Using HSE06@PBE in GPAW, I look for the pressure at which the minimum direct gap of CdS (wurtzite) equals 2.164 eV, within 0.009 eV. All calculations start from structures relaxed with another method, PBE. I can only run the calculations at 0, 1, 2, 3 and 4 GPa, so the answer must be picked from these settings.

I begin with 0 GPa, which yields 1.994 eV.

My first run already used a setting at one end of the range, and its value came out too low. That leaves only settings on one side, so I try 1 GPa next. It gives 2.043 eV.

By a straight line through the two most recent points, the target lies at about 3.5 GPa. At 3 GPa, the closest setting I can use, I get 2.130 eV.

Drawing a straight line through the last two results, I expect the target near 3.8 GPa. I run the closest available setting, 4 GPa, and get 2.168 eV.

That is within the tolerance, which ends the search.